This study identifies, by calculation, the biaxial strain in the (11-20) plane required for the volume per atom of HfMoN2 (P-3m1) to equal 10.7 Å³ within 0.1 Å³. All runs use PBE as implemented in VASP. The search is restricted to the discrete settings -2, -1, 0, +1 and +2 %.

The search begins at 0 %, where the value is 11.0 Å³. The present value is too high. Because stretching a crystal usually gives it more volume, the appropriate next setting is -2 %, and this yields 10.7 Å³. With 10.7 Å³ at -2 %, the target is met after two runs.